The task is to find the share of Al replaced by Ga that gives Al3In (Pmmm) a mean nearest-neighbour distance of 2.900 Å, to within 0.006 Å. The runs use PBE in GPAW 26.7.0. Calculations are available only at the following settings: 0, 16.7, 66.7, 83.3 and 100 %.

The first run, at 100 %, gives 2.993 Å. Starting at an extreme setting gave a value above the target. The remaining candidates therefore all lie on one side, and 83.3 % is tried next. The result is 2.964 Å.

The linear estimate from the last two runs is about 46 %. We take 66.7 %, the nearest setting available, and obtain 2.944 Å. Drawing a straight line through the last two results puts the target near 30 %. At the nearest setting, 16.7 %, the result is 2.901 Å. That falls within the tolerance, which ends the search. It took four runs in total.